Which of 9 crystals that contain oxygen has an effective electron mass of 0.56 mₑ, within 0.03 mₑ? To find out, we run PBE+D3(BJ) calculations in CP2K, one candidate per run. Before any of these calculations, the crystal structures had been relaxed with PBEsol, which is another method.

The table below lists the band gap of each candidate, known from earlier calculations.

\begin{tabular}{lr}
\hline
candidate & band gap (eV) \\
\hline
Cs2Ag2SiGeO6 (C2) & 1.63 \\
MgCO3 (R-3c) & 5.03 \\
CdSe2O5 (C2/c) & 3.04 \\
TlCu7O4 (C2/m) & 0.49 \\
SiSn3O8 (Pmm2) & 1.16 \\
La2MgO4 (I4/mmm) & 2.43 \\
LaAl2BiO6 (P4/nbm) & 2.79 \\
Zn2SiSnO6 (R3) & 2.33 \\
MgAl2O4 (spinel) & 5.26 \\
\hline
\end{tabular}

So for crystals that contain oxygen, earlier results say the band gap and the effective electron mass mostly rise together. A larger band gap tends to mean a larger effective electron mass, and we pick on that basis.

We start with SiSn3O8, whose effective electron mass comes out as 0.21 mₑ.

The result lies below the target. The next candidate therefore has a larger band gap, namely LaAl2BiO6 at 2.79 eV, and gives 0.57 mₑ.

Here we have it: this crystal is the one we wanted.